The question is which of 11 crystals that contain palladium has a maximum zone-centre phonon frequency without LO shift of 244.9 cm⁻¹, within 6.0 cm⁻¹. I answer it by calculating the candidates one after another with PBE in the unnamed code. Before choosing, I collected the mean nearest-neighbour distance of each candidate from earlier calculations, as shown in the following table.

\begin{tabular}{lrr}
\hline
candidate & structure & mean nearest-neighbour distance (Å) \\
\hline
Mn2Pd & P-3m1 & 2.69 \\
NiPd & C2/m & 2.55 \\
NiPdSiGe & Pmn2\_1 & 2.41 \\
Pd4Pt2Si2Ge & Amm2 & 2.47 \\
HfPdWSi & Pmmm & 2.74 \\
Ti3CoPd2Ge3 & Amm2 & 2.50 \\
Pd2Si & I4/mmm & 2.48 \\
KLiPdBr4 & Pmmm & 2.70 \\
CePd2P2 & I4/mmm & 2.52 \\
Zn2NiPd & Pmmm & 2.58 \\
Pd2Pt & I4/mmm & 2.79 \\
\hline
\end{tabular}

Earlier results for crystals that contain palladium show that those with a larger mean nearest-neighbour distance mostly have a lower maximum zone-centre phonon frequency without LO shift, and I used this to guide my choice.

Starting with NiPdSiGe, I get 328.8 cm⁻¹ for the maximum zone-centre phonon frequency without LO shift. Since the result is too high, I moved to Zn2NiPd, whose mean nearest-neighbour distance is larger at 2.58 Å. The result is 220.4 cm⁻¹. A straight line through the last two results puts the target at a mean nearest-neighbour distance of about 2.54 Å. Of the remaining candidates, NiPd comes nearest (2.55 Å), and it gives 246.7 cm⁻¹. With this result, I have found the crystal I was looking for, after three runs.